We want the pressure at which SiC2N4 (Pn-3m) has a lattice parameter a of 6.670 Å. A deviation of up to 0.004 Å is acceptable. The calculations use PET-OMAD-S in UPET 0.3.1. Runs are possible only at the settings 0, 1, 2, 3 and 4 GPa.

The first run is at 2 GPa. It gives 6.627 Å. We have a value that is too low. It is known that pressure usually shortens the lattice parameters. That points the search toward 1 GPa. With 1 GPa we obtain 6.647 Å.

A linear estimate from the last two runs gives about -0.1 GPa. The nearest setting we can use is 0 GPa. There the value is 6.672 Å. The value matches the target within the tolerance. The search is complete after three runs.

The table below lists all runs described above. They appear in the order in which they were made.

```json
[
  {"pressure (GPa)": 2, "a (Å)": 6.627},
  {"pressure (GPa)": 1, "a (Å)": 6.647},
  {"pressure (GPa)": 0, "a (Å)": 6.672}
]
```